For CdPSe3 (R-3), the biaxial strain in the (0001) plane that gives a volume per atom of 25.6 Å³, within 0.1 Å³, is sought with rev-vdW-DF2 calculations in Quantum ESPRESSO 7.5. The search is limited to runs at -2, -1, 0, +1 and +2 %.

Starting at 0 % gives 25.0 Å³. The value so far is too low. Since stretching a crystal usually gives it more volume, the next run uses +2 %, which gives 25.6 Å³. The result lies within tolerance, and the search is complete after two runs.